Question: at which strain along [001] under uniaxial stress does the transverse strain of Hf3NbO8 (Cmmm) reach 0.82 %, within 0.08 %? Calculations with MACE-MPA-0 in MACE 0.3.16 are used to find out. The available settings are -2, -1, +1 and +2 %, and no others can be run.

The first setting tried is +2 %, which gives −0.72 %. A crystal that is stretched in one direction usually shrinks across it. With the value too low, that points to −1 % as the next setting. Result: 0.38 %. On a linear estimate the target lies at about −2.2 %. The closest setting that can be run is −2 %: 0.79 %. This meets the target of 0.82 %. Search ends.